Matching a wanted density among crystals that contain sulfur

Which of 13 crystals that contain sulfur has a density of 5.252 g/cm³, within 0.070 g/cm³? We calculate the density of one candidate at a time with PBE in VASP.

For each candidate, the table lists the mean atomic mass, which is known beforehand.

| candidate | structure | mean atomic mass (u) |
|---|---|---|
| SrNiSO | Pmmm | 48.59 |
| In8Te3Se2S3 | P4mm | 97.22 |
| SrCuSO | Pmmm | 49.81 |
| Zn3CdSe2S2 | Fmm2 | 66.33 |
| BeCd2SeS2 | P3m1 | 62.82 |
| La2ZrS2N2 | P-6m2 | 65.88 |
| ZnAg2PbS4 | I-42m | 77.07 |
| ZrHf3S8 | P-4m2 | 73.60 |
| Zn4CdSe4S | R3m | 72.19 |
| MoTeSO9 | Amm2 | 33.30 |
| Zn3CdSe2S2 | Pm | 66.33 |
| Mg3Hg3Se5S | Cm | 91.80 |
| Zn4S3O | P-43m | 46.71 |

The search draws on a trend in earlier results for crystals that contain sulfur. Those with a higher mean atomic mass mostly show a higher density.

BeCd2SeS2 goes first, with a density of 4.508 g/cm³.

The result falls short. The next candidate, ZrHf3S8, has a higher mean atomic mass of 73.60 u and yields 5.951 g/cm³.

To bring the value down, we try La2ZrS2N2, with a mean atomic mass of 65.88 u, which is lower. It returns 5.279 g/cm³.

With that, the search finds its crystal and ends.